The goal is a heat capacity at 300 K of 15.05 J/(K·mol of atoms), within 0.20 J/(K·mol of atoms), and the candidates are 13 crystals of space group I4_1/amd. Calculations with PBEsol in VASP 6.6.1 are done for one candidate at a time. From earlier calculations, the mean nearest-neighbour distance is already known for each candidate. The values are as follows.

| candidate | mean nearest-neighbour distance (Å) |
|---|---|
| CaWO4 | 1.88 |
| LiLuO2 | 2.17 |
| TiAl | 2.70 |
| CaMoO4 | 1.87 |
| YTaO4 | 1.92 |
| CaCrO4 | 1.77 |
| LuAsO4 | 1.79 |
| YAsO4 | 1.81 |
| MoB | 2.08 |
| GeO2 | 1.88 |
| SrCu2O2 | 1.95 |
| ZrCO4 | 1.53 |
| Ge2C | 2.04 |

The selection is guided by a trend seen in earlier results for crystals of space group I4_1/amd: a larger mean nearest-neighbour distance mostly comes with a higher heat capacity at 300 K. The first candidate is GeO2, and its heat capacity at 300 K comes out at 17.66 J/(K·mol of atoms). Since the value is too high, the next choice is ZrCO4, with a smaller mean nearest-neighbour distance of 1.53 Å. The result is 15.08 J/(K·mol of atoms). The result lies within the tolerance, which makes this the crystal the search set out to find.